Calculations with PBEsol in Quantum ESPRESSO are used to find the biaxial strain in the (001) plane that gives BaS (rock salt) a static permittivity of 15.6, with a tolerance of 0.1. Runs are available at 0, +0.5, +1 and +1.5 % and at no intermediate or further settings.

At 0 %, the first calculation gives 14.5. With the first run at the edge of the range giving too low a value, the search could only move in one direction. +0.5 % was therefore used next and gave 14.8. A linear estimate from the last two results gives about +1.83 %. The closest setting that can be used is +1.5 %, and it gives 15.6. Since this is close enough to 15.6, the search is complete.